The task is to find the biaxial strain in the (0001) plane at which NbFeS4 (P-6m2) has a density of states near the Fermi level of 0.821 states/eV per atom, within 0.006 states/eV per atom. Calculations with vdW-DF2 in SIESTA 5.4.2 provide the answer. You start from structures that were already relaxed with rev-vdW-DF2. Only the settings 0, +1.5, +3 and +4.5 % are available for runs.

Run one uses 0 % and returns 0.696 states/eV per atom. Since the first run sits at an end of the available range and falls short of the target, the search continues on the one side that is left. The next run uses +3 % and gives 0.764 states/eV per atom. A straight line through the two latest points meets the target at roughly +5.5 %. At +4.5 %, the nearest setting, the result is 0.819 states/eV per atom. That meets the target within the tolerance. The search ends here, after three runs.